**Tuning the band gap of AlInO3 (R3c) through the biaxial strain in the (10-10) plane**

The question is at which biaxial strain in the (10-10) plane the band gap of AlInO3 (R3c) reaches 3.81 eV, within 0.01 eV. It is answered by G0W0@PBEsol calculations in VASP. All structures had been relaxed beforehand, with PBE. Only the settings -0.5, 0, +0.5 and +1 % can be used for the runs.

A first run at -0.5 % gives 3.87 eV. Too high a value was returned by the first run, made at an extreme setting. This left settings on a single side, of which +0.5 % was taken next. It gave 3.81 eV. Since the tolerance is satisfied, the search stops at this point, after two runs.